To find which of 12 crystals that contain titanium reaches a formation energy of -1.1930 eV/atom within 0.0400 eV/atom, the candidates are calculated one after another with VASP 6.6.1 at the revTPSS level. Previous calculations have established the mean nearest-neighbour distance for each candidate, and the table that follows gathers these results.

```
candidate	structure	mean nearest-neighbour distance (Å)
Ti2NbVSi4	Pmmm	2.5383
TiS2	I4_1/amd	2.3980
Ti2VC3	P-3m1	2.1196
Ti2PI	P-6m2	2.5831
TiAl12	Im-3	2.7428
Ti3Pd2	I4/mmm	2.6502
TiCo	CsCl type	2.5569
TiC	P6_3/mmc	2.0814
TiRu	CsCl type	2.6488
TiSi3Ge4	P-43m	2.4375
TiNbCN	R3m	2.1577
Ti2VMoSi4	Pmmm	2.5187
```

Earlier results for crystals that contain titanium point to a common trend: where the mean nearest-neighbour distance is larger, the formation energy is mostly higher as well. This relation guided the choice of candidates.

Calculated first, TiAl12 has a formation energy of -0.0631 eV/atom.

Too high a result leads next to TiNbCN, whose mean nearest-neighbour distance of 2.1577 Å is smaller, and the calculation gives -1.2007 eV/atom.

This crystal is therefore the one that was sought, and the search ended there.